Using MACE-MPA-0+D3(BJ) in MACE 0.3.16, we looked for the biaxial strain in the (001) plane at which the strain normal to the plane of AlGaIn2Sb4 (Fmm2) comes to −1.04 %, allowing a deviation of 0.20 %. The available runs are restricted to -1.5, -0.75, +0.75 and +1.5 %, and intermediate settings were not computed.

The search began at +1.5 %, where the value is −1.95 %. The value so far is too low, and since a crystal that is stretched in a plane usually gets thinner across it, the next run moved to −0.75 %, which gave 0.96 %.

By a linear estimate from the last two results the target lies near +0.80 %, so the next run was at +0.75 %, the closest available, giving −0.97 %. That is close enough to the target, −1.04 %, and the search stops here after three runs.